The question is at which biaxial strain in the (0001) plane the mean nearest-neighbour distance of SnPbBi2 (P3m1) reaches 3.1432 Å, within 0.0010 Å. Calculations with PBE in CP2K answer it. Calculations can be performed at -0.75, 0, +0.75 and +1.5 % and at no other setting.

The first run is made at 0 %. It gives 3.1483 Å. The last result was too high. It follows from physics that stretching a crystal usually moves its atoms apart. The search accordingly proceeds to -0.75 %. The run gives 3.1431 Å. The tolerance is met. The search concludes with two runs in total.